We have 10 crystals of space group P3m1, and we want to find one with a band gap of 0.868 eV, within 0.060 eV. The band gap is calculated with PBE+D3 in Quantum ESPRESSO, one candidate at a time. To guide the search, we can use the mean atomic mass, which is known for all candidates. Here it is:

| candidate | mean atomic mass (u) |
|---|---|
| Al2GaN3 | 28 |
| Al2SbAs | 63 |
| AlGaInP3 | 51 |
| GaAlSb2 | 85 |
| LiSbO2 | 40 |
| AlGaInSb3 | 96 |
| Zn5CdS6 | 53 |
| Zn5CdSe6 | 76 |
| Zn5CdTe6 | 100 |
| MgZnCdS3 | 50 |

Let us use what is already known about crystals of space group P3m1. For these crystals, earlier results show that a higher mean atomic mass mostly comes with a smaller band gap, and this helps us decide which candidate to try.

We start with Zn5CdS6, whose band gap comes out as 1.662 eV. Since the value exceeds the target, the next candidate should have a higher mean atomic mass. The calculation for Zn5CdSe6, whose mean atomic mass is 76 u, gives 0.903 eV. This lies close enough to 0.868 eV, so the search ends with this crystal after two runs.